The net spin moment per atom of 14 films that contain cobalt is calculated one candidate after another with r2SCAN+rVV10 in VASP, until one is within 0.08 μB of 0.60 μB. Before the calculations, the structures were relaxed using PBEsol. The table below lists the density of states near the Fermi level of each candidate, taken from earlier calculations.

```
candidate       crystal structure                     film  DOS within 0.2 eV of the Fermi level (states/eV per atom)
MnCo2Sb(110)              Heusler                    6.3 Å                                                       0.61
AlCoCuW(110)                 P4mm                    3.9 Å                                                       0.64
CoNi(11-20)                  R-3m                    7.3 Å                                                       1.01
CoSn2(101)                 I4/mcm                    4.1 Å                                                       0.45
Co3Ge2(11-20)               P-6m2                    7.8 Å                                                       0.63
CoNiSi2(110)                 Pmm2                    6.5 Å                                                       0.49
Al3Co5Pt2(110)                  –  10 Å, Pt at the surface                                                       0.58
ZrCo2Sn(110)              Heusler                    6.6 Å                                                       0.61
Co3Si2(11-20)               P-6m2                    7.5 Å                                                       0.66
FeCoB(110)                   Fmmm                    7.1 Å                                                       0.60
MnFeCoNi(110)                Pmm2                    4.0 Å                                                       0.70
MnFe2Co2(001)                Immm                   18.4 Å                                                       0.74
MnCdCoSi(110)                P4mm                    3.9 Å                                                       0.81
Fe3CoNi(001)                    –  13 Å, Co at the surface                                                       0.70
```

Earlier results for films that contain cobalt show that those with a higher density of states near the Fermi level mostly have a larger net spin moment per atom. This was used to guide the choice.

Fe3CoNi(001) is calculated first. Its net spin moment per atom is 2.15 μB. The value is above the target, and CoSn2(101), with a lower density of states near the Fermi level of 0.45 states/eV per atom, is tried next. It gives 0.44 μB. A straight line through the last two results puts the target at a density of states near the Fermi level of about 0.47 states/eV per atom. Of the crystals left, CoNiSi2(110) comes nearest, at 0.49 states/eV per atom, and gives 0.16 μB. The rule of thumb fails for CoNiSi2(110), whose result is further from the target. So the density of states near the Fermi level is not the only relevant quantity. Since the value is too low, the next candidate should have a higher density of states near the Fermi level. Al3Co5Pt2(110) (0.58 states/eV per atom) is chosen and gives 0.64 μB. The result matches the target of 0.60 μB, so this is the crystal sought. The search took four runs.